Searching crystals with the fluorite structure for a target lattice parameter a

We look for a crystal among 10 crystals with the fluorite structure with a lattice parameter a of 5.630 Å. A result within 0.040 Å counts. Each candidate is calculated on its own with r2SCAN+rVV10 in VASP 6.6.1. We already know the mean atomic mass for all candidates. The table shows these values.

```
candidate	mean atomic mass (u)
CdF2	50
VO2	28
ZrO2	41
CoCl2	43
ZrSe2	83
BiO2	80
NiW2	142
RuSi2	52
PbF2	82
CoSi2	38
```

For crystals with the fluorite structure, earlier results show that the mean atomic mass and the lattice parameter a mostly rise together. So a higher mean atomic mass points to a larger lattice parameter a. I chose candidates with this in mind.

First we calculate VO2. It gives 4.711 Å.

The result is below the target. The next candidate should have a higher mean atomic mass. We choose ZrSe2, at 83 u. It gives 6.565 Å.

From the last two results, a straight line suggests a mean atomic mass near 55 u. We take RuSi2, whose mean atomic mass is 52 u. The result is 5.638 Å.

The value is close enough to 5.630 Å. This crystal is the answer.